For Ti (P6/mmm) we are looking for the biaxial strain in the (11-20) plane that gives an in-plane stress of -4.0 GPa, with a tolerance of 0.4 GPa. The calculations use PBEsol in VASP. The list of possible settings is short: -1.6, -0.8, +0.8 and +1.6 %. Nothing outside that list can be run.

At +0.8 %, our first calculation comes out at 1.9 GPa. The result is too high. It helps to recall that more stretching needs more tensile stress. Following that, we try -0.8 %, which gives -1.9 GPa. Putting a straight line through the last two results puts the target at roughly -1.68 %. The closest setting is -1.6 %, and there we get -3.9 GPa. That is within the tolerance of the target, so the search ends here.